Target: a minimum direct gap of 1.08 eV for CaCd2P2 (P-3m1), tolerance 0.01 eV. Variable: pressure. Calculations: PBE+D3 in GPAW 26.7.0. The crystal structures were relaxed beforehand with a different method, PBEsol. The set of permitted settings is 0, 1.5, 3 and 6 GPa. Runs outside this set are not possible.

At 0 GPa, the first result is 1.00 eV.

Result of the first run, made at an extreme setting: too low. This leaves settings on one side only. 1.5 GPa is run next and gives 1.08 eV. The target of 1.08 eV is met within tolerance, and the search stops here.